Question for this entry: at which strain along [100] under uniaxial stress does the mean nearest-neighbour distance of Sc2GaN3 (C2/m) come to 2.1595 Å (within 0.0010 Å)? I answer it with PET-MAD-S 1.6 runs in UPET. I can only run the calculations at -3, -2, -1 and 0 %.

Run 1 at 0 %: 2.1694 Å. Result is too high. From physics, stretching a crystal usually moves its atoms apart. Next I ran -2 %, and it gave 2.1513 Å.

Drawing a straight line through the last two points puts the target near -1.1 %. At -1 %, the nearest available, the result is 2.1597 Å. Close enough to 2.1595 Å. Search done.

For the record, these are all the runs in the order they were made.

```
strain (%)	mean nearest-neighbour distance (Å)
0	2.1694
-2	2.1513
-1	2.1597
```